I search for the biaxial strain in the (0001) plane that brings the strain normal to the plane of CsLi3S2 (P-3m1) to 1.7 % ± 0.2 %, calculating with PET-OMAD-S in UPET 0.3.1. The settings I can compute are limited to -2, -1, +1 and +2 %.

I start at +2 % and obtain -3.5 %. So far the result is too low. Because a crystal that is stretched in a plane usually gets thinner across it, the next run used -1 %. It gives 1.4 %. Right direction, but too short a step. I continue to -2 % and get 2.2 %. The search ends without a match. Results for -2 % and -1 %, adjacent settings, fall on either side of 1.7 %, and both are outside the tolerance. -1 % comes closest at 1.4 %. Interpolating linearly between them, I estimate the target setting at about -1.4 %.